Here the search is over 13 crystals that contain cadmium for a Young's modulus of 31 GPa, allowing 3 GPa. The calculations are done one at a time with SevenNet-l3i5 in SevenNet.

Here is the formation energy for each candidate, taken from earlier calculations:

| candidate | formation energy (eV/atom) |
|---|---|
| Rb2Cd8AsP5 (P2/m) | -0.2125 |
| CdAu10Sn (C2) | -0.0674 |
| ThCdSe3 (Cmcm) | -1.2413 |
| La2CdCu2 (Cmmm) | -0.2851 |
| HfTiCd2O6 (R3) | -2.3697 |
| CdTe (wurtzite) | -0.4701 |
| CdSn2S3 (P-3m1) | -0.4336 |
| CdSnAs2 (I-42d) | -0.1444 |
| Cd5SeS4 (C2/m) | -0.5019 |
| CdBiO3 (R3) | -1.0215 |
| Zn4CdGeO6 (Cm) | -1.2307 |
| Cd6TeSe2S3 (Cm) | -0.5929 |
| Mg3Zn2CdO6 (P3m1) | -1.9422 |

Among crystals that contain cadmium, the earlier results show a trend: a higher formation energy mostly comes with a lower Young's modulus. This tells us where to look.

Starting with Rb2Cd8AsP5, the calculated Young's modulus is 40 GPa. That is too high, so the next candidate should have a higher formation energy: CdAu10Sn, with -0.0674 eV/atom. It gives 29 GPa. That is within tolerance, so this crystal is the answer to the search.